The mean nearest-neighbour distance of crystals of three elements: looking for a target value

Out of 15 crystals of three elements, I looked for one with a mean nearest-neighbour distance of 3.024 Å, within 0.040 Å. Each candidate was calculated in turn using rev-vdW-DF2 in CP2K 2026.2.

The mean atomic mass of each candidate is already known and is listed in the table below.

| candidate | structure | mean atomic mass (u) |
|---|---|---|
| NbMoS4 | Pmma | 53 |
| TiWSe4 | Pmma | 91 |
| FeCoSi4 | R-3m | 38 |
| Li2AlRh | F-43m | 36 |
| HfSnS4 | P-3m1 | 71 |
| Si2GeC | Pm | 35 |
| KSnSb | P6_3mc | 93 |
| Sb2Te2Se | R-3m | 116 |
| Ta2SiGe | Pmmm | 116 |
| In3BN4 | R-3m | 51 |
| GeSnSe2 | Pmc2_1 | 87 |
| Zn3CdS4 | P-43m | 55 |
| LaAlPb | I4_1md | 124 |
| WMoO5 | I4mm | 51 |
| Si3Ge5Sn2 | I-4m2 | 68 |

In earlier results for crystals of three elements, the mean atomic mass and the mean nearest-neighbour distance mostly rise together, with a higher mean atomic mass going with a larger mean nearest-neighbour distance, and this guided the choice.

First, Si3Ge5Sn2 was calculated, and the result is 2.502 Å. The value is below the target, so the next candidate has a higher mean atomic mass. This is Sb2Te2Se (116 u), which gives 3.043 Å. Since this is within the tolerance, the search ended here with the crystal that was being looked for, having needed two runs.